### Finding a crystal with a given maximum gap near the Fermi level among point defects in crystals that contain sulfur

This search looks through 8 point defects in crystals that contain sulfur for a maximum gap near the Fermi level of 0.445 eV, within 0.030 eV. I ran N12 calculations in VASP 6.6.1 for one candidate after another. For each candidate, the distance to the site's neighbours from earlier calculations is as follows.

| candidate | crystal structure | defect | mean distance to neighbours (Å) |
|---|---|---|---|
| SnS2 | Fd-3m | Ru-doped, cell of 24 atoms | 2.359 |
| Cu2GeSe2S | Cmc2_1 | P-doped, cell of 36 atoms | 2.261 |
| CuInS2 | P-4m2 | As-doped, cell of 32 atoms | 2.441 |
| Ag3PS4 | Pmn2_1 | Sb-doped, cell of 32 atoms | 2.511 |
| ZnCd5Se2S4 | Cm | Br-doped, cell of 24 atoms | 2.838 |
| AlCu2BS4 | I-4 | Sn-doped, cell of 32 atoms | 2.528 |
| CdS | zinc blende | Pb-doped, cell of 32 atoms | 2.782 |
| Cu2HgGeS4 | I-42m | Au-doped, cell of 32 atoms | 2.469 |

Earlier results for point defects in crystals that contain sulfur link the two properties: a larger distance to the site's neighbours mostly means a larger maximum gap near the Fermi level. I pick the candidate accordingly.

Starting candidate: Pb-doped CdS, result 1.147 eV.

The result is above the target. Next came As-doped CuInS2, with a smaller distance to the site's neighbours of 2.441 Å, which gave 0.298 eV.

By a linear estimate from the last two results, the target corresponds to a distance to the site's neighbours near 2.500 Å. The closest candidate left is Sb-doped Ag3PS4, at 2.511 Å. It gave 0.825 eV.

The two latest results, joined by a straight line, point to a distance to the site's neighbours of roughly 2.461 Å. I chose Au-doped Cu2HgGeS4, whose distance to the site's neighbours of 2.469 Å is closest, and got 0.445 eV.

With this result inside the tolerance, I have found the crystal, after four runs.